The question considered here is at which biaxial strain in its plane the mean nearest-neighbour distance of Bi2Te2S (single layer) reaches 3.059 Å, to within 0.002 Å. It is answered by calculations with PBE in Quantum ESPRESSO 7.5. It should be understood that results can be obtained solely at 0, +1, +2 and +4 %.

The search begins at 0 %, where the value obtained is 3.040 Å.
The next run uses +1 % and gives 3.049 Å. This setting was chosen because the value so far was too low, and stretching a crystal usually moves its atoms apart.
On a linear estimate from the preceding two runs, the target should be met near +2.1 %. The next run is at +2 %, the nearest setting available, and gives 3.059 Å.
This value lies within the tolerance, so no further runs are needed.